Among 9 crystals with the rock-salt structure, the aim is to find a crystal with a shear modulus of 19.88 GPa, within 0.90 GPa. The calculations use PBE in SIESTA and treat one candidate at a time.

Earlier calculations provide the volume per atom for every candidate, as listed in the table.

```
candidate  volume per atom (Å³)
LiH                        8.17
PbSe                      30.64
SnSe                      28.37
GaAs                      20.00
LaTe                      34.34
TiP                       15.62
GeSe                      23.61
NaF                       13.15
CsF                       27.89
```

Since earlier results for crystals with the rock-salt structure show that those with a larger volume per atom mostly have a lower shear modulus, the volume per atom of each candidate offered a guide to where its shear modulus would lie.

1. The first candidate is GeSe, and its shear modulus comes out as 43.77 GPa.
2. This is above the target, and LaTe is chosen next for its larger volume per atom of 34.34 Å³. It yields 20.20 GPa.

This crystal is the one that was looked for, and the search ends after two runs.